We look for the crystal among 10 crystals of space group I4mm that contain oxygen whose formation energy is −2.485 eV/atom, within 0.040 eV/atom, and calculate the formation energy of one candidate at a time with revPBE in SIESTA.

For each candidate, earlier calculations already provide the volume per atom. The following table summarises these values.

```
candidate,volume per atom (Å³)
NbMoO5,18.81
VMoO5,16.93
ZrWO5,20.16
HfWO5,19.88
TiWO5,18.00
VWO5,17.09
HfMoO5,19.76
SrTaZnO4,14.68
SrZnOsO4,13.55
WSnO5,19.67
```

Among crystals of space group I4mm that contain oxygen, a larger volume per atom mostly goes with a lower formation energy, as earlier results show. The search uses this to pick candidates.

A calculation for NbMoO5, the first candidate, yields −2.069 eV/atom. Too high, so we pick a crystal with a larger volume per atom. The choice is ZrWO5, at 20.16 Å³, which gives −2.467 eV/atom. With this result, the search has found the crystal it looks for.